Among 10 crystals of three elements, the aim was to find one with a volume per atom of 12.8 Å³, within 0.6 Å³. Each candidate was calculated separately with PET-OMat-S in UPET 0.3.1. For all candidates, the mean atomic mass was already available, as shown in the table.

| candidate | mean atomic mass (u) |
|---|---|
| V4Pd5Pt3 (C2) | 110 |
| MgZn5P4 (P-42m) | 48 |
| W5Mo2N7 (P-6m2) | 86 |
| PrNi2Sb2 (I4/mmm) | 100 |
| YGa3Te4 (I422) | 101 |
| GdTiGe (I4/mmm) | 93 |
| Ge3Te2Se (C2/m) | 92 |
| LaLuH6 (R-3m) | 40 |
| Al4Ni3Pt (P4/mmm) | 60 |
| Ta2Si3Ge (Amm2) | 86 |

The choice was guided by earlier results for crystals of three elements, in which a higher mean atomic mass was mostly found together with a larger volume per atom. For the first candidate, GdTiGe, the volume per atom was 21.6 Å³. To bring the value down, a candidate with a lower mean atomic mass was needed. The choice was Al4Ni3Pt, at 60 u, and its result was 12.7 Å³. This identified the crystal that had been sought, so no more candidates were checked.